At which share of N replaced by As does the mean nearest-neighbour distance of BN (zinc blende) reach 1.827 Å, to within 0.020 Å? Calculations with PBEsol in VASP 6.6.1 answer the question. The available runs cover 0, 25, 50, 75 and 100 % and nothing in between.

Starting from 50 %, the calculation gives 1.772 Å. That is too low, and a single run does not show which way to go, so a second run follows at 100 %. It gives 2.069 Å. The target lies between the results at 50 % and 100 %, so the next run goes to 75 %, between the two. It gives 1.834 Å. With the target reached within the tolerance, no further runs are needed. In total the search took three runs. An interpolation between the runs places exactly 1.827 Å near 72.2 %.